This section describes a search among 13 crystals of space group P4/mmm for a density of states near the Fermi level of 0.590 states/eV per atom, with a tolerance of 0.020 states/eV per atom. Calculations are performed with LAK in VASP 6.6.1, one candidate at a time. Relaxed structures from PBE served as input for the calculations reported here.

The mean atomic mass of each candidate is already known and is listed in the following table.

| candidate | mean atomic mass (u) |
|---|---|
| TaCrN2 | 65.24 |
| Fe2Co2N | 48.71 |
| PtW | 189.46 |
| Mn6FePtN2 | 60.86 |
| Zn3SnS4 | 55.39 |
| Pt2SiGe | 122.72 |
| Ta2MnFe | 118.17 |
| CaZnSn2 | 85.72 |
| Ba2HfTaO6 | 73.01 |
| NaNb2FeO6 | 36.06 |
| Mn4Zn3Au | 76.61 |
| SrCaCu2O4 | 39.85 |
| MnFeW2 | 119.62 |

The choice of candidates is guided by earlier results for crystals of space group P4/mmm, in which a higher mean atomic mass mostly goes with a higher density of states near the Fermi level.

The calculation of PtW is carried out first and gives 0.729 states/eV per atom. A lower mean atomic mass is sought in the next candidate because the last result lies above the target. This leads to MnFeW2, with 119.62 u, which gives 0.597 states/eV per atom. This crystal is therefore accepted as the one looked for, and the search is concluded.